We want to find the share of Mg replaced by Ag at which MgGeP2 (I-42d) has a lattice parameter c of 10.3957 Å, give or take 0.0100 Å. The runs use r2SCAN in the unnamed code. The settings available for a run are 0, 6.25, 10 and 25 %, and nothing in between.

We start at 0 % and get 10.6166 Å.

With the first run at the end of the range already too high, every remaining candidate lies on one side. The workflow picks 6.25 % and obtains 10.5502 Å.

A linear estimate from the last two runs suggests 20.8 %. The nearest setting on offer is 25 %, and it gives 10.3915 Å.

That is close enough to 10.3957 Å, and the search ends after three runs.